Worked exercise: finding the pressure that gives Bi2Se3 (Pnma) a chosen minimum direct gap

The task is to find the pressure that brings the minimum direct gap of Bi2Se3 (Pnma) to 0.75 eV, within 0.01 eV. Each run is a calculation with LDA in GPAW. The calculations are limited to the settings 0, 1.5, 3 and 6 GPa.

The first run is at 0 GPa. It gives 0.84 eV. The first setting lies at the end of the range. Its value is too high. So the search continues on the one side that is left, with 3 GPa. This gives 0.75 eV. This is within the tolerance. The search ends here.